Here the goal is a density of 13.11 g/cm³ for Pt2SiGe (Pmn2_1), within 0.04 g/cm³, and the setting to vary is biaxial strain in the (001) plane. All runs use PET-MAD-S 1.6 in UPET. Settings other than -3, -1.5, 0, +1.5 and +3 % could not be run, so only those values are covered.

First try: +1.5 %, which gives 12.72 g/cm³. Given that stretching a crystal usually lowers its density and that the result is too low, 0 % is next. That run returned 12.91 g/cm³.

Linearly, the last two runs point to about -1.6 %. I used -1.5 %, the nearest setting, and got 13.11 g/cm³. That matches 13.11 g/cm³ within tolerance, so the search is done.

Below is each run mentioned above, listed in the order it was made.

```
strain (%)  density (g/cm³)
1.5                   12.72
0                     12.91
-1.5                  13.11
```